We want the share of Ti replaced by Zr at which HfTi3NbN5 (Imm2) has a lattice parameter c of 15.514 Å, to within 0.030 Å, and we find it with PBEsol calculations in SIESTA 5.4.2. Results can be obtained for 0, 33.3, 66.7 and 100 % and nothing in between.

The search opens at 0 %, with a result of 15.284 Å. The opening run sat at one end of the range of settings, and its value was too low. With only one direction left to explore, we move to 33.3 %, which produces 15.516 Å.

That is close enough, and the search ends. If we interpolate between the runs, exactly 15.514 Å falls at about 33.0 %.